# A crystal with a chosen density among crystals of space group P-1

Here is how I searched the 10 crystals of space group P-1 for one with a density of 1.68 g/cm³, to within 0.20 g/cm³. Each density was calculated separately with PBE in the unnamed plane-wave code.

The table below lists the mean atomic mass of each candidate, which was already known.

```
candidate  mean atomic mass (u)
Br                         79.9
Zr3O8                      36.5
PtSe2                     117.7
WCl4F2                     51.9
Ca                         40.1
TiTaAlWC4                  61.0
Be2H                        6.3
ScAuC2N2                   49.0
Si                         28.1
Se                         79.0
```

Among crystals of space group P-1, a higher mean atomic mass has mostly gone with a higher density in earlier results, which helped decide which candidate to try.

The search began with Zr3O8, at 4.77 g/cm³. Since the result was above the target, I moved to Be2H, with a lower mean atomic mass of 6.3 u, and got 1.51 g/cm³. That matches 1.68 g/cm³, so this crystal is the one the search was after.